The task in this entry is to find the strain along [010] under uniaxial stress at which the minimum direct gap of Al4AsP3 (Cm) comes to 2.25 eV, with a tolerance of 0.02 eV. I use HSE06@PBE in GPAW 26.7.0. Before these calculations I relaxed the crystal structures with a different method, r2SCAN. Only the settings -3.6, -2.4, -1.2 and 0 % are open to calculation.

At 0 % the result is 2.44 eV.

I began at an extreme setting, and the value came out too high. That leaves the settings on a single side, and of these I take -1.2 % next. The result is 2.36 eV.

A linear estimate from the last two runs puts the target near -2.8 %. I run at -2.4 %, the closest available setting, and get 2.25 eV.

This result lies close enough to 2.25 eV, and the search ends after three runs.